**Searching among crystals that contain calcium for a chosen formation energy**

To find which of 11 crystals that contain calcium reaches a formation energy of -2.895 eV/atom within 0.100 eV/atom, candidates are calculated in turn with revTPSS in VASP 6.6.1. The following table lists the candidates together with their known mean atomic mass.

```
candidate    structure  mean atomic mass (u)
CaGe2        CdI2 type                    62
Ca3Ag3As2P       P-62m                    69
CaMoPb2O6        Fm-3m                    65
CaF2          fluorite                    26
SrCaO2          P4/nmm                    40
Ca2Ta2O7         Fd-3m                    50
Ca3P2O8           R-3m                    24
CaSn3       Cu3Au type                    99
Ba2CaMoO6        Fm-3m                    51
CaH2          fluorite                    14
CaGe2             Cmmm                    62
```

Earlier results for crystals that contain calcium show that those with a higher mean atomic mass mostly have a higher formation energy. This trend guides the choice of the next candidate.

Starting with Ca3Ag3As2P, we obtain -0.793 eV/atom. To bring the value down toward the target, we move to a lower mean atomic mass with CaF2, whose mean atomic mass is 26 u. Its result is -3.928 eV/atom. A straight line through the last two results puts the target at a mean atomic mass of about 40 u. Of the crystals left, SrCaO2 comes nearest (40 u), and it gives -2.860 eV/atom. That value is close enough to the target of -2.895 eV/atom, so this crystal is the one sought.